Search for a given maximum zone-centre phonon frequency without LO shift among crystals of two elements

The search looked for a maximum zone-centre phonon frequency without LO shift of 233.6 cm⁻¹, within 20.0 cm⁻¹, among 13 crystals of two elements. Each candidate was calculated in turn in VASP 6.6.1 at the GAM level.

Earlier calculations had given the volume per atom for each candidate, listed in the table below.

| candidate | volume per atom (Å³) |
|---|---|
| VGa (Cmcm) | 14.188 |
| RuS2 (rutile) | 17.659 |
| Y2O3 (P-3m1) | 14.015 |
| Pt2W (I4/mmm) | 15.653 |
| NbPt2 (I4/mmm) | 16.512 |
| RuSe2 (rutile) | 21.274 |
| MgO2 (Pa-3) | 9.759 |
| TaPt2 (I4/mmm) | 16.410 |
| Sc2O3 (C2/m) | 12.494 |
| PtSi2 (fluorite) | 15.589 |
| Sc2Se3 (C2/m) | 25.654 |
| NiSi2 (fluorite) | 12.588 |
| NbPt (CsCl type) | 17.182 |

The choice of candidates followed earlier results for crystals of two elements, in which a larger volume per atom mostly came with a lower maximum zone-centre phonon frequency without LO shift.

The search began with Y2O3, which gave 465.4 cm⁻¹.

Since the value exceeded the target, the next candidate was RuS2, with a larger volume per atom of 17.659 Å³. Its result was 415.9 cm⁻¹.

The result was too high, so a crystal with a larger volume per atom was taken next: RuSe2, whose volume per atom is 21.274 Å³. It gave 235.6 cm⁻¹.

The search ended here, since this was the crystal that had been sought.